Calculations with VASP at the PBEsol level are employed to determine the strain along [001] under uniaxial stress at which the minimum optical phonon frequency of PbTiO3 (P4mm) equals 85.1 cm⁻¹ within 1.0 cm⁻¹. Calculations are available only at -3.6, -2.4, -1.2 and 0 %, so the answer has to be drawn from these settings.

At 0 %, the initial calculation yields 89.3 cm⁻¹. A value that is too high at the very end of the range leaves only the settings on one side to be tried, and the search accordingly moved to -2.4 %, where the result was 77.3 cm⁻¹.

Drawing a straight line through the last two points suggests roughly -0.8 %, so the run is made at the nearest setting, -1.2 %, which yields 84.6 cm⁻¹. This lies within the tolerance, and the search ended there.